Calculations with r2SCAN+D4 in VASP, done one candidate at a time, are used to find which of 8 sheets that contain antimony has an electron affinity of 4.53 eV within 0.03 eV. The geometries used here come from an earlier relaxation with r2SCAN+D3(BJ).

The table lists the band gap for each candidate, known from earlier calculations.

```
candidate          form  band gap (eV)
InSbS          2 layers           1.79
BiSb5Te9   single layer           0.93
BiSbTeSe2      2 layers           0.92
Sb4Te3Se3      2 layers           0.54
BiSbTe3        2 layers           0.73
Sb2Se3     single layer           0.78
SbBr3          2 layers           3.13
BiSbTe2Se  single layer           0.95
```

Within sheets that contain antimony, earlier results link a larger band gap to a smaller electron affinity in most cases, which guides the choice of candidates. InSbS comes first. Its electron affinity is 3.65 eV. Since the result falls short of the target, Sb4Te3Se3 follows, its band gap being smaller at 0.54 eV. The result is 4.52 eV. The answer is Sb4Te3Se3, whose result of 4.52 eV meets the target after two runs.